B2AsP (P-4m2): the share of B replaced by Al needed for a target lattice parameter a

Calculations with LDA in CP2K 2026.2 determine at which share of B replaced by Al the lattice parameter a of B2AsP (P-4m2) reaches 3.822 Å, to within 0.030 Å. Calculations are available only at 0, 25, 75 and 100 %.

The search starts at 100 %, which gives 3.909 Å. Starting from an end of the range gave a value that was too high. All remaining settings lie on one side, and 75 % is next. The result is 3.756 Å. No available setting reaches 3.822 Å within tolerance. The target lies between the results for 75 % and 100 %, and 75 % is the closer, at 3.756 Å. A linear estimate places the target at about 86 %.